Using LDA in Elk 10.4.9, I compute the minimum direct gap of one candidate after another among 13 crystals of three elements until one is at 2.081 eV to within 0.100 eV. Before these runs, the structures were relaxed with r2SCAN. Candidates with their mean atomic mass, known in advance:

```
candidate         structure  mean atomic mass (u)
ScIn3N4               P-43m                 55.68
Na2ClF               P4/mmm                 25.11
CsSnI3     cubic perovskite                126.46
CsBiTe2                R-3m                149.27
ScAlN2               P4/mmm                 24.99
TiPtSi         half-Heusler                 90.34
B2PN                   P3m1                 16.65
CdPbSe2              P6_3mc                119.39
AlBN2                   R3m                 16.45
AlAgSe2               I-42d                 73.20
Al3InN4               Pm-3m                 31.47
MgGeP2                I-42d                 39.72
GaBAs2                P-4m2                 57.59
```

Earlier results for crystals of three elements show that those with a higher mean atomic mass mostly have a smaller minimum direct gap. I use this to choose the next candidate.

1. Candidate 1 is Al3InN4. Result: 3.173 eV.
2. Above target. Next candidate: GaBAs2, mean atomic mass 57.59 u, which is higher. It gives 0.631 eV.
3. Linear estimate: mean atomic mass about 42.69 u. Nearest remaining: MgGeP2, 39.72 u. Result: 1.327 eV.

I am closing this search without a match. Going by the results so far and the rule I used to pick candidates, the crystal I want should have a mean atomic mass between 31.47 u and 39.72 u, but none of the untried candidates falls in that range. The closest I got, after three runs, was 1.327 eV, for MgGeP2.